Using Quantum ESPRESSO with PBE, we calculate the maximum atomic spin moment of 11 crystals of space group Pm, one at a time, until one reaches 1.6 μB within 0.1 μB. Earlier calculations give the density of states near the Fermi level of each candidate, listed below.

```
candidate    DOS within 0.2 eV of the Fermi level (states/eV per atom)
NaLiMn2S4                                                        0.548
V4CoNiPt2                                                        0.961
Co2Pd4SiGe2                                                      0.588
LaYTi2O6                                                         0.262
Co3Ni3Pd2                                                        1.255
CoNiRu2Si4                                                       0.321
Fe3CoB4                                                          0.691
MnFe3B4                                                          0.622
CoNi2RuSi4                                                       0.402
CoPtRu2Si4                                                       0.364
MnCoTe2S2                                                        0.697
```

We are guided by a trend from earlier results for crystals of space group Pm: a higher density of states near the Fermi level mostly comes with a larger maximum atomic spin moment.

The first result, for CoNi2RuSi4, is 0.3 μB. The value is too low, and MnCoTe2S2, having a higher density of states near the Fermi level of 0.697 states/eV per atom, is therefore examined. It gives 2.2 μB. The last two results point, on a straight line, to a density of states near the Fermi level of about 0.604 states/eV per atom. The nearest remaining crystal is Co2Pd4SiGe2, with 0.588 states/eV per atom, giving 1.2 μB. A linear estimate from the last two points suggests a density of states near the Fermi level near 0.632 states/eV per atom. Of those left, MnFe3B4, at 0.622 states/eV per atom, comes closest and yields 1.6 μB. This is the crystal we were after, which completes the search.